**Search over biaxial strain in the (001) plane for a target mean nearest-neighbour distance of MnCoB4 (Pmm2)**

Task: find the biaxial strain in the (001) plane at which MnCoB4 (Pmm2) has a mean nearest-neighbour distance of 1.8700 Å ± 0.0030 Å, using PBEsol in VASP 6.6.1. You can run the calculation at -1.2, 0, +1.2 and +2.4 %, but at no other setting.

A first calculation at 0 % yields 1.8767 Å. The value so far is too high. Since stretching a crystal usually moves its atoms apart, the next setting is -1.2 %, which gives 1.8594 Å. Between the neighbouring settings -1.2 % and 0 % the result passes 1.8700 Å, yet both miss the tolerance. The nearer is 0 % at 1.8767 Å, and interpolating between them gives roughly -0.5 %.